We search among 10 crystals that contain tantalum for one whose formation energy equals -3.053 eV/atom to within 0.100 eV/atom. Each candidate is calculated in turn, using PBEsol in Quantum ESPRESSO. From earlier calculations, we know the mean nearest-neighbour distance of each candidate. The values are collected in the table below.

| candidate | mean nearest-neighbour distance (Å) |
|---|---|
| Ba2TaRuO6 (Fm-3m) | 2.164 |
| Ta2WN3 (P-62m) | 2.049 |
| TaAlCuAg (F-43m) | 2.704 |
| Ca2TaO4 (Cmce) | 2.076 |
| TaRh3 (Cu3Au type) | 2.720 |
| TiTaC2 (P2/m) | 2.163 |
| Ba3Ta2O8 (R-3m) | 2.031 |
| TaSiGe (P3_212) | 2.608 |
| Ca2ScTaO6 (P4/mmm) | 2.099 |
| TaW4 (Fmmm) | 2.726 |

Since earlier results for crystals that contain tantalum show that a larger mean nearest-neighbour distance mostly goes with a higher formation energy, the mean nearest-neighbour distance of each candidate serves as a guide in choosing which one to try. For the first candidate, TaW4, the formation energy is found to be -0.052 eV/atom. That result is too high, so a crystal with a smaller mean nearest-neighbour distance comes next: Ba3Ta2O8, whose mean nearest-neighbour distance is 2.031 Å. It gives -3.012 eV/atom. With that, the search is over, since this crystal matches the target within the tolerance after two runs.